Here we search for the pressure at which the mean nearest-neighbour distance of LiW2O4 (spinel) equals 1.8301 Å to within 0.0020 Å, using PBEsol in VASP. Calculations are only available at the following settings: 0, 3, 6 and 9 GPa.

At 0 GPa, the first run gives 1.8689 Å.

So far the result is too high. We know that pressure usually brings the atoms closer together, and that points the search toward 3 GPa. The run with 3 GPa gave 1.8554 Å.

The linear estimate from the last two runs is about 8.6 GPa. The nearest setting we can use is 9 GPa, and it gives 1.8314 Å.

With that, the result is within the tolerance and the search is done.